### Tuning the strain normal to the plane of Nb3SnPb2O9 (P-3m1) by biaxial strain in the (0001) plane

For Nb3SnPb2O9 (P-3m1), the biaxial strain in the (0001) plane is varied until the strain normal to the plane comes within 0.3 % of -1.3 %, with each setting calculated in the unnamed code at the PBEsol level. Runs are possible at the following settings only: -1.6, -0.8, +0.8 and +1.6 %.

Starting at -0.8 %, the first result is 1.5 %. So far the result is too high. It is known that a crystal that is stretched in a plane usually gets thinner across it. The search is therefore moved to +1.6 %, and -2.5 % is obtained.

A linear estimate places the target at about +0.88 %. Since +0.8 % is the nearest setting available, the next run is made there, with a result of -1.4 %. This result is accepted as within the tolerance, and the search is concluded.